Screening of crystals of space group Pmm2 for a given mean nearest-neighbour distance

The goal is a crystal with a mean nearest-neighbour distance of 2.4311 Å, within 0.0400 Å. The candidates are 11 crystals of space group Pmm2. We compute them one after another with PBE in VASP. The following table gives the known mean atomic mass for all candidates.

\begin{tabular}{lr}
\hline
candidate & mean atomic mass (u) \\
\hline
Nb3VCN3 & 48 \\
ScAl3N4 & 23 \\
YHf2V & 124 \\
Al3InAs3P & 56 \\
Fe2Co2Ni7Pt & 70 \\
Cu5PdSn2 & 83 \\
Hf3SnO8 & 65 \\
Zn3CdTe3S & 90 \\
ZrTiSi2O8 & 27 \\
KLuTeSe & 105 \\
Zr2HfSiO8 & 43 \\
\hline
\end{tabular}

Among crystals of space group Pmm2, those with a higher mean atomic mass mostly have a larger mean nearest-neighbour distance, according to earlier results. The search uses this trend.

1. YHf2V is calculated first. The result is 3.0298 Å.
2. The result is too high. We therefore pick a crystal with a lower mean atomic mass: Cu5PdSn2, at 83 u. It gives 2.6744 Å.
3. Fitting a straight line to the last two results gives a mean atomic mass of about 55 u. Of the candidates left, Al3InAs3P lies closest with 56 u. The calculation returns 2.4541 Å.

This lies within the tolerance, so this crystal is the one looked for.